# Screening crystals of space group P3m1 for a chosen value of the density

Which of 9 crystals of space group P3m1 has a density of 5.211 g/cm³, within 0.100 g/cm³, is settled here by calculating the candidates one after another with rev-vdW-DF2 in VASP. Each candidate's mean atomic mass is known in advance, as the following table shows.

\begin{tabular}{lr}
\hline
candidate & mean atomic mass (u) \\
\hline
Ge2SnPb2C & 115 \\
Hf2TeSeS2 & 105 \\
Al3Ga3Sb2N4 & 49 \\
TiWTe2S2 & 92 \\
Hf2TaSe4S2 & 102 \\
Re2SeS3 & 91 \\
Hf4Ge3Sn2C3 & 100 \\
AlGa4InN6 & 42 \\
CdSn3O4 & 67 \\
\hline
\end{tabular}

The choice of the next candidate draws on earlier results for crystals of space group P3m1: there, a higher mean atomic mass mostly accompanies a higher density.

The first candidate is Hf2TaSe4S2, with a density of 7.432 g/cm³.

Since the value is too high, a crystal with a lower mean atomic mass is chosen next. This is Al3Ga3Sb2N4, with 49 u, and it gives 5.190 g/cm³.

Since the result is close enough to the target of 5.211 g/cm³, this is the crystal sought, found after two runs.